### Looking through crystals that contain calcium for the right minimum direct gap

Using GPAW 26.7.0 with PBE, I went through 10 crystals that contain calcium one at a time to find one with a minimum direct gap of 5.928 eV, within 0.200 eV.

We already have the formation energy for all candidates from earlier calculations:

```
candidate  structure  formation energy (eV/atom)
K2CaZrO4       F-43m                     -2.2814
SrCaMg2H8      P-3m1                     -0.2088
BaCaHf2O6       Pmm2                     -3.2606
CaZnPt3O8        R3m                     -1.0523
BaCa2F6         Immm                     -3.8405
Ca6AsPCl6     P4/mmm                     -2.0451
CaHfTa2O8         P2                     -3.0803
CaMgF4          Cmcm                     -3.6141
CaPbSe2         R-3m                     -1.2698
CaMn2O4         C2/c                     -2.0442
```

Earlier results for crystals that contain calcium show that those with a higher formation energy mostly have a smaller minimum direct gap. That guides which candidate to try.

Candidate 1 is Ca6AsPCl6, with a minimum direct gap of 1.850 eV. Too low. Going to a lower formation energy, I picked BaCa2F6 (-3.8405 eV/atom), which gives 6.813 eV. A straight line through the last two results puts the target at a formation energy of about -3.5203 eV/atom. Among the remaining candidates, CaMgF4 comes nearest, at -3.6141 eV/atom. It gives 5.800 eV. This crystal fits the target of 5.928 eV. The search ends here.